For Ni7Si2Ge2 (P3m1), the pressure that gives a lattice parameter a of 3.8858 Å, within 0.0030 Å, is sought with MACE-MPA-0 calculations in MACE. Runs can be made at 0, 3, 6 and 9 GPa and at no other settings.

At 0 GPa, the result is 3.9215 Å. It is known that pressure usually shortens the lattice parameters. With the current value too high, the next setting is 6 GPa, giving 3.8858 Å. That meets the target of 3.8858 Å within tolerance. The search stops here, after two runs.